For GaN (wurtzite), we search for the biaxial strain in the (0001) plane that gives a density of 6.108 g/cm³, within 0.010 g/cm³. Each run uses PET-OMAD-S in UPET. Only 0, +1, +2 and +3 % are available as settings for the runs.

We start at +2 % and get 5.926 g/cm³. With the value too low, we turn to 0 %, because stretching a crystal usually lowers its density. This run gives 6.108 g/cm³. The result falls within the tolerance, and we stop after two runs.